Finding the pressure that gives YNbO4 (P-4m2) a chosen lattice parameter a

At which pressure does the lattice parameter a of YNbO4 (P-4m2) reach 3.5104 Å, within 0.0040 Å? Calculations with SCAN in VASP 6.6.1 answer this. Calculations are available only at the following settings: 0, 5, 10, 15 and 20 GPa.

The first run, at 0 GPa, gives 3.5908 Å.

The value so far is too high. Since pressure usually shortens the lattice parameters, the next setting should lie on the side this indicates, so we try 10 GPa. It gives 3.5463 Å.

From a straight line through the two most recent results, the target lies at about 18.1 GPa. So the next run is at 20 GPa, the nearest available setting. It gives 3.5080 Å.

With this, the target of 3.5104 Å is met within the tolerance, and the search is complete.